The question is at which pressure the volume per atom of PbS (CsCl type) reaches 23.3 Å³, within 0.1 Å³. I answer it with HSE06 calculations in the unnamed code. Keep in mind that the setup allows 0, 1.5, 3 and 6 GPa and nothing else.

I start at 6 GPa and get 21.9 Å³.

So far the value comes out too low. I choose 1.5 GPa next because pressure lowers the volume per atom, and it gives 23.3 Å³.

This meets the target 23.3 Å³ within the tolerance, so no further runs are needed.